**Which of the films with (010) faces has the wanted ionisation energy**

Among 11 films with (010) faces, one with an ionisation energy of 4.887 eV, within 0.100 eV, is wanted. Calculations with rSCAN in VASP treat one candidate at a time. A separate relaxation with PBE supplied the crystal structures.

The following table gives the band gap of the candidates. The values come from earlier calculations.

| candidate | crystal structure | film | band gap (eV) |
|---|---|---|---|
| AlGa2P2N(010) | Cm | 7.3 Å | 2.043 |
| ZrHfO4(010) | – | 10 Å, O at the surface | 3.772 |
| TiSiO4(010) | Cmmm | 12.7 Å | 1.423 |
| Si2GeN4(010) | P2_1/m | 7.5 Å | 1.201 |
| Si3Ge(010) | Imm2 | 19.3 Å, H-capped | 0.647 |
| Sb2Te2Se(010) | Pm | 10.5 Å | 0.354 |
| GeSnTeS(010) | Cm | 8.4 Å | 0.995 |
| HfO2(010) | Pca2_1 | 15.2 Å | 3.994 |
| Y2O3(010) | Pbcn | 5.8 Å | 3.147 |
| Pb5SeS4(010) | C2/m | 8.6 Å | 1.602 |
| ZrHfSeO3(010) | – | 10 Å, Se at the surface | 2.201 |

Earlier work on films with (010) faces shows a common tendency. Those with the larger band gap mostly also have the higher ionisation energy. The next candidate is chosen with this in mind.

The first candidate is Si3Ge(010). Its ionisation energy comes out as 4.603 eV. Since the value is too low, the next candidate should have a larger band gap. For GeSnTeS(010) (0.995 eV), the result is 4.971 eV. The result falls within the tolerance around the target. This crystal is therefore the one looked for, found after two runs.